Using HSE06 in the unnamed plane-wave code, we look for the biaxial strain in the (100) plane at which Cd2SnO4 (Pbam) has an in-plane stress of 5.16 GPa, give or take 0.60 GPa. The settings we can compute are limited to -2.4, -1.2, +1.2 and +2.4 %.

We start at -2.4 %, which gives -6.37 GPa. So far the result is too low. We know that more stretching needs more tensile stress, and that points the search toward +1.2 %. The run with +1.2 % gave 2.78 GPa. A straight line through the last two runs reaches the target at about +2.1 %. The nearest available setting is +2.4 %, which gives 5.24 GPa. That is inside the tolerance for a target of 5.16 GPa, so we stop after three runs.